The workflow calculates the maximum gap near the Fermi level of 13 point defects in crystals that contain hafnium, one at a time. It stops when a result lies within 0.100 eV of 4.831 eV. The calculations use PBEsol in VASP 6.6.1.

Each candidate has a distance to the site's neighbours from earlier calculations. These values are collected in the following table.

| candidate | crystal structure | defect | mean distance to neighbours (Å) |
|---|---|---|---|
| ZrHfO4 | Cmmm | Ti-doped, cell of 24 atoms | 1.989 |
| HfSiC2 | R3m | Ta-doped, cell of 28 atoms | 2.042 |
| HfGe2SnO8 | I-4 | 6.25% F | 2.067 |
| HfSnO4 | Cmmm | 12.5% N, −0.8% biaxial strain in the (010) plane | 2.092 |
| ZrHfTi2O8 | Imm2 | 16.7% Al | 1.951 |
| Zr3HfO8 | P-42m | 8.33% Y | 2.230 |
| ZrHfGe2O8 | I-4 | 25% Ga | 1.858 |
| BaSrHfTiO6 | I-4 | Ta-doped, cell of 40 atoms | 1.986 |
| HfSiO4 | F-43m | Al-doped, cell of 24 atoms | 1.748 |
| HfS2 | – | Br-doped, sheet, cell of 36 atoms | 2.800 |
| HfSe2 | – | Pt-doped, sheet, cell of 36 atoms | 2.550 |
| ZrHf2TiO8 | Pm | 6.25% N | 2.409 |
| HfZn2GeO6 | R3 | V-doped, cell of 40 atoms | 1.935 |

Earlier results for point defects in crystals that contain hafnium show that those with a larger distance to the site's neighbours mostly have a smaller maximum gap near the Fermi level. This guides the choice of candidates.

The search starts with ZrHfGe2O8 with 25% Ga. The result is 3.979 eV.

Since the value is too low, the next crystal needs a smaller distance to the site's neighbours. Al-doped HfSiO4 has a distance to the site's neighbours of 1.748 Å. Its calculated value is 4.776 eV.

The target of 4.831 eV is met by this crystal. The search stops after two runs.